Identification of a crystal with a specified mean nearest-neighbour distance among crystals of four elements

PBEsol calculations in GPAW are used to identify, among 14 crystals of four elements, a crystal whose mean nearest-neighbour distance equals 2.48 Å within 0.03 Å. One candidate is calculated at a time. The candidates are listed below together with their known mean atomic masses.

| candidate | structure | mean atomic mass (u) |
|---|---|---|
| Ba2ZrSnO6 | Fm-3m | 58 |
| Li4In2SbAs | P4/mmm | 57 |
| K4ZrHfF12 | C2 | 36 |
| LiAgAsCl | Pmmn | 56 |
| Pd3Pt2Ge2Sn3 | P3m1 | 121 |
| Al2Ga2SbAs3 | Fmm2 | 67 |
| YNbCS | R3m | 56 |
| AlGa2Ag3S6 | P31m | 57 |
| HfTiW2Si8 | Amm2 | 68 |
| Hg2PbTe2S | P3m1 | 149 |
| Na2TaNbO6 | P4/m | 42 |
| TiMoSi2Ge2 | C2 | 58 |
| Cs2NaInI6 | P4/mmm | 117 |
| ZrMoSnC | Pmm2 | 79 |

For crystals of four elements, it is known from earlier results that the mean nearest-neighbour distance is mostly larger where the mean atomic mass is higher. This relation is applied when candidates are chosen. The first candidate, TiMoSi2Ge2, yields a mean nearest-neighbour distance of 2.55 Å. The value exceeds the target, so a candidate with a lower mean atomic mass is chosen. For LiAgAsCl (56 u), 2.49 Å is obtained. This result is within the tolerance, so this crystal was identified as the one sought.